Using PET-OMat-S in UPET 0.3.1, we search for the biaxial strain in the (001) plane that gives Ta6CN2 (C2/m) an in-plane stress of −8.65 GPa, within a tolerance of 0.70 GPa. Keep in mind that the runs are limited to -2.4, -1.2, +1.2 and +2.4 %.

At +1.2 %, the first result is 2.82 GPa. So far the result is too high. We know that more stretching needs more tensile stress. That points us to −1.2 %, and this run gives −3.98 GPa. A straight line through the last two runs reaches the target at about −2.8 %. The nearest available setting is −2.4 %, and it gives −8.81 GPa. That meets the target, so we stop after three runs.